**Looking among crystals of space group P4_2/mmc for a set formation energy**

One at a time, 11 crystals of space group P4_2/mmc are calculated with PBEsol in the unnamed plane-wave code until one has a formation energy of -2.810 eV/atom, within 0.100 eV/atom.

From earlier calculations, the candidates have the following values of volume per atom.

| candidate | volume per atom (Å³) |
|---|---|
| LiCuS | 13.90 |
| BaSrHfTiO6 | 13.13 |
| CoRu2Sn | 14.23 |
| TiPtMo2 | 15.27 |
| TaW3 | 16.36 |
| PtO | 12.68 |
| TaPtMo2 | 15.79 |
| KEuHfNbO6 | 13.23 |
| PtS | 18.32 |
| LiO | 10.36 |
| CuO | 10.67 |

Earlier results for crystals of space group P4_2/mmc show that those with a larger volume per atom mostly have a higher formation energy. This guides the choice here, though the rule is drawn from crystals of space group P4_2/mmc only.

Starting with BaSrHfTiO6, the result is -3.305 eV/atom.

The result falls short. Choosing a larger volume per atom leads to LiCuS (13.90 Å³), which gives -0.734 eV/atom.

Linear estimate from the last two results: a volume per atom of about 13.28 Å³. The closest remaining candidate is KEuHfNbO6, at 13.23 Å³. It gives -2.981 eV/atom.

The search stops here without a result. The target was -2.810 eV/atom. Going by the rule and the values gathered, the volume per atom should lie between 13.23 Å³ and 13.90 Å³, yet no candidate still to be tried falls within those bounds. KEuHfNbO6 came closest, at -2.981 eV/atom.